Our question: which of 10 crystals that contain cadmium has an elastic constant C11 of 97 GPa, within 5 GPa? We calculate the elastic constant C11 for one candidate at a time, with PBE in SIESTA. From earlier calculations, we have the following values of formation energy.

```
candidate         formation energy (eV/atom)
CdCu2Sn (P-6m2)                        0.159
ZnCdO2 (R3m)                          -1.310
CdSn2S3 (P-3m1)                       -0.580
Sc2CdO4 (spinel)                      -2.932
Zn4CdS5 (I-4m2)                       -0.874
LiCd2Ge (F-43m)                       -0.092
CdHgS2 (P4/mmm)                       -0.370
ZrCdO3 (R32)                          -2.482
NaCdP (P6_3mc)                        -0.300
HgCdTe2 (R3m)                         -0.321
```

Here a rule from crystals that contain cadmium helps. As the formation energy goes up, the elastic constant C11 mostly goes down in these crystals. We choose accordingly.

First up: CdCu2Sn. We get an elastic constant C11 of 82 GPa. With the result below the target, the search moved to LiCd2Ge, whose formation energy is lower at -0.092 eV/atom, and obtained 45 GPa. This is a setback. LiCd2Ge took us away from the target, against the rule of thumb. The formation energy alone does not decide the result. We go on. Since the value is too low, a crystal with a lower formation energy is chosen next. This is Zn4CdS5, with -0.874 eV/atom, and it gives 119 GPa. A linear estimate from the last two results points to a formation energy near -0.642 eV/atom. The closest remaining candidate is CdSn2S3, with -0.580 eV/atom. Its result is 100 GPa. That is our crystal. In total we made four runs.